**Finding the biaxial strain in the (0001) plane that gives LiNbO2 (P6_3/mmc) a set volume per atom**

For LiNbO2 (P6_3/mmc), we search for the biaxial strain in the (0001) plane that brings the volume per atom to 9.63 Å³. A result within 0.02 Å³ counts as a match. The method is PBEsol, and the program is Quantum ESPRESSO. The runs are limited to -1.5, -0.75, 0, +0.75 and +1.5 %.

The first run is at 0 %. It gives 9.41 Å³. The result was too low, so the setting had to change. From physics, stretching a crystal usually gives it more volume. This points to +0.75 %, which gave 9.52 Å³.

Fitting a straight line to the last two runs, we expect the target at about +1.50 %. We run at +1.5 %, as close as we can get. The result is 9.64 Å³. This is within the tolerance, and the search is finished.